### Screening films with (001) faces that contain oxygen for a required surface energy

Using rigid-ion Morse in LAMMPS 22 Jul 2025, we calculate the surface energy of 14 films with (001) faces that contain oxygen one by one until we find a value within 0.1 J/m² of 1.5 J/m².

Previous calculations provide the mean nearest-neighbour distance for every candidate:

```
candidate	crystal structure	film	mean nearest-neighbour distance (Å)
MgTiO3(001)	C2/m	17.8 Å	1.888
Al2O3(001)	C2/m	21.9 Å	1.728
Ge2SnO6(001)	C2/c	5.3 Å	1.794
ZrSiO4(001)	I4_1/a	7.8 Å	1.717
CaO(001)	rock salt	4.8 Å	2.387
MgO(001)	rock salt	12.7 Å	2.116
ZrGeO4(001)	I4_1/a	10.5 Å	1.822
LiScO2(001)	P4_12_12	4.9 Å	1.977
GdScO3(001)	Pnma	5.4 Å	2.108
Al4GeO8(001)	C2/m	15.2 Å	1.749
NiO(001)	rock salt	8.4 Å	2.088
Ba2SnO4(001)	I4/mmm	6.7 Å	2.296
MgSiO3(001)	Pnma	9.7 Å	1.796
ZnSnO3(001)	C2/m	11.6 Å	1.957
```

We rely on a trend seen earlier for films with (001) faces that contain oxygen: where the mean nearest-neighbour distance is larger, the surface energy is mostly lower. This helps decide which candidate comes next. We start with Al4GeO8(001). It gives 2.4 J/m². Since the value is too high, the next choice is GdScO3(001), whose mean nearest-neighbour distance of 2.108 Å is larger. It yields 1.4 J/m². This crystal falls within the tolerance of the target, so the search ends with it.